## The density of Zn3Cd2O5 (R3m) as a function of biaxial strain in the (10-10) plane: locating the target

This part of the work searches over biaxial strain in the (10-10) plane for Zn3Cd2O5 (R3m) until its density matches 6.081 g/cm³ to within 0.008 g/cm³, using CHGNet 0.3.0+D3(BJ) calculations in the chgnet package. Only -1.5, 0, +1.5 and +3 % are open to us as settings for the runs.

First up is the run at 0 %, which gives 6.005 g/cm³. Our current value is too low, and stretching a crystal usually lowers its density. That tells us which side to search, so the next setting was -1.5 %, giving 6.076 g/cm³. That result falls inside the tolerance, which completes the search.